At which thickness of a film with (10-10) faces does the density of states near the Fermi level of Ti4Al2CN (P-3m1) reach 0.81 states/eV per atom, within 0.01 states/eV per atom? This is answered with PBEsol calculations in VASP. Runs are available only at 5.2, 7.8, 10.4 and 13 Å.

At 7.8 Å the result is 0.73 states/eV per atom. Too low. With one run the direction is unknown, so a second run is made at 10.4 Å: 0.71 states/eV per atom.

Wrong direction. The next run, at 5.2 Å, gives 0.81 states/eV per atom. The target is 0.81 states/eV per atom, and this result is within tolerance. The search ends after three runs.

Complete run log, in sequence:

| thickness (Å) | DOS within 0.2 eV of the Fermi level (states/eV per atom) |
|---|---|
| 7.8 | 0.73 |
| 10.4 | 0.71 |
| 5.2 | 0.81 |